**Pressure required for a given volume per atom of BaTiS3 (P6_3/mmc)**

This section determines the pressure required for BaTiS3 (P6_3/mmc) to reach a volume per atom of 21.9 Å³ within 0.1 Å³. All runs were performed in Quantum ESPRESSO at the PBE level. Of all conceivable settings, runs are possible only at 0, 1.5, 3, 4.5 and 6 GPa.

Starting at 0 GPa gave 23.3 Å³.

Because pressure lowers the volume per atom, a result that is too high indicates on which side the next setting lies. 3 GPa was therefore run, giving 21.9 Å³.

With this result inside the tolerance, the search was concluded after two runs.